Calculations with PBE in the unnamed code are used to find, among 12 crystals that contain aluminium, one whose bulk modulus equals 192.53 GPa within 5.00 GPa. One candidate is calculated at a time.

The table below lists, for each candidate, the formation energy obtained in earlier calculations.

| candidate | formation energy (eV/atom) |
|---|---|
| HfAl3 (I4/mmm) | −0.40 |
| Al3GaIn2P6 (Cm) | −0.45 |
| La2Al3BiO9 (P-3m1) | −2.84 |
| ScAlIn2N4 (Cm) | −0.62 |
| Y2ScAlN4 (R-3m) | −1.47 |
| TiAlNi2 (Heusler) | −0.63 |
| AlInO3 (cubic perovskite) | −1.80 |
| Al2TeC (R3m) | 0.03 |
| Al5AsP4 (Imm2) | −0.60 |
| AlSbO3 (cubic perovskite) | −1.82 |
| Sr3AlN3 (P6_3/m) | −0.78 |
| ZnAlGaSe4 (I-4) | −0.74 |

The choice of candidate is guided by earlier results for crystals that contain aluminium: where the formation energy is higher, the bulk modulus is mostly lower. HfAl3 is taken first. Its bulk modulus comes out as 105.18 GPa. This result is too low. A crystal with a lower formation energy is therefore next. This is Y2ScAlN4, with a formation energy of −1.47 eV/atom. It gives 179.68 GPa. On a straight line through the last two points, the target corresponds to a formation energy of approximately −1.65 eV/atom. The nearest remaining crystal, AlInO3 (−1.80 eV/atom), gives 177.35 GPa. The result for AlInO3 does not follow the rule of thumb and lies further from the target. The formation energy alone is thus an incomplete guide. Since the result is below target, AlSbO3 is chosen for its lower formation energy of −1.82 eV/atom. It gives 188.03 GPa. With this result the target of 192.53 GPa is met within the tolerance, and this crystal is therefore the answer.